The task: find the pressure at which MnS (wurtzite) has a band gap of 0.320 eV, to within 0.040 eV. Each run is an mBEEF calculation in VASP. All structures had first been relaxed with a separate method, PBEsol. The choice is limited to 0, 1.5, 3 and 6 GPa, the only settings at which runs can be made.

Start with 0 GPa: the result is 0.723 eV. The first result, taken at an end of the range, was too high. That leaves settings on one side only, so we go on with 3 GPa, which yields 0.293 eV. The result is within the tolerance, so no more runs are needed. The search took two runs. Between the runs, exactly 0.320 eV would lie at about 2.81 GPa, by interpolation.